The question here is at which biaxial strain in the (0001) plane the maximum zone-centre phonon frequency without LO shift of InAlSb2 (P3m1) reaches 293.4 cm⁻¹, within 0.5 cm⁻¹. We answer it with PBE calculations in CP2K 2026.2. The calculations are restricted to the following settings: -1.2, 0, +1.2 and +2.4 %.

A first calculation at 0 % gives a value of 296.1 cm⁻¹. Because the value lies above the target and the direction is not yet known, we add a run at -1.2 %. It yields 299.2 cm⁻¹. From a straight line through the latest two values, the target falls at roughly +1.0 %. Running the nearest setting, +1.2 %, gives 293.2 cm⁻¹. This is within the tolerance of the target, so the search ends here.